# Screening crystals of space group P3m1 that contain phosphorus for a target maximum zone-centre phonon frequency without LO shift

Target: a maximum zone-centre phonon frequency without LO shift of 318.7 cm⁻¹, within 5.0 cm⁻¹. Candidates: 13 crystals of space group P3m1 that contain phosphorus. Method: SevenNet-0 in SevenNet, one candidate at a time.

The following table gives the known bulk modulus of the candidates. All values are from earlier calculations.

| candidate | bulk modulus (GPa) |
|---|---|
| AlGa2AsP2 | 74 |
| Al4SbAs2P | 66 |
| AlTlAsP | 59 |
| In2AsP | 51 |
| Al4Bi2SbP | 47 |
| Al2In4Sb5P | 42 |
| EuZn2AsP | 60 |
| In6AsP5 | 55 |
| Zr4Hf2P5C | 140 |
| Al3P2N | 105 |
| AlGa5As5P | 63 |
| Li3LaBiP | 48 |
| Al3AsP2 | 83 |

The choice follows a trend seen in earlier results for crystals of space group P3m1 that contain phosphorus. When the bulk modulus is higher, the maximum zone-centre phonon frequency without LO shift is mostly higher too.

Candidate 1 is AlGa2AsP2, with a result of 392.5 cm⁻¹. This is too high. So a crystal with a lower bulk modulus is next: In6AsP5, with 55 GPa. It gives 316.0 cm⁻¹. The search is complete. This is the crystal it was looking for.